This entry tracks a search for the share of Zr replaced by Ru that brings the lattice parameter a of ZrO2 (P2_1/c) to 5.105 Å, within 0.002 Å, using HISS calculations in the unnamed plane-wave code. Bear in mind that we can only look at 0, 6.25, 12.5 and 25 %, since those are the settings for which runs can be done here.

The first run, at 6.25 %, gives 5.132 Å. That is too high, and one run alone does not show which way to move, so a second run was made at 12.5 %. It gives 5.122 Å. A straight-line estimate through the last two runs lands at about 23.1 %. Since 25 % is the nearest available setting, that was run next, giving 5.106 Å. That meets the target within the tolerance, which ends the search after three runs.